Tuning Ge2Sn2Se7S (Cm) to a set volume per atom through the strain along [001] under uniaxial stress

Question: at which strain along [001] under uniaxial stress does the volume per atom of Ge2Sn2Se7S (Cm) reach 24.103 Å³, within 0.010 Å³? Calculations with PET-MAD-S 1.6+D3(BJ) in UPET 0.3.1 answer it. Runs are available only at 0, +1, +2 and +3 %.

At +3 %, the first run gives 24.376 Å³. The value is too high, and stretching a crystal usually gives it more volume. So +1 % comes next. It gives 24.204 Å³. By a straight line through the last two results, the target lies near −0.2 %. So the next run is at 0 %. It gives 24.108 Å³. That is close enough to 24.103 Å³. Search done after three runs.